# Looking among crystals of space group P-6m2 that contain nitrogen for a given elastic constant C33

Among 11 crystals of space group P-6m2 that contain nitrogen, I want the one whose elastic constant C33 comes to 635.15 GPa within 20.00 GPa. The elastic constant C33 is calculated with PET-MAD-S 1.6 in UPET, candidate by candidate. I collect the volume per atom of each candidate from earlier calculations in the table below.

```
candidate	volume per atom (Å³)
Na2NCl	19.0
TaMoN2	10.4
HfNb2VN4	10.4
HfInN2F	13.9
Zr2TaNbN4	11.3
HfVN2	10.0
HfAlN2F	11.3
HfGaN2F	12.0
Na2IN	25.0
ZrHfCN	12.3
NbW2CN2	10.5
```

In earlier results for crystals of space group P-6m2 that contain nitrogen, volumes per atom and elastic constants C33 mostly move in opposite directions, a larger volume per atom with a lower elastic constant C33. That guides which candidate I try.

I begin with TaMoN2 and get 479.11 GPa. Since the value is too low, I pick HfVN2, whose volume per atom is smaller at 10.0 Å³. Result: 646.13 GPa. This is the crystal I was looking for, and the search ends after two runs.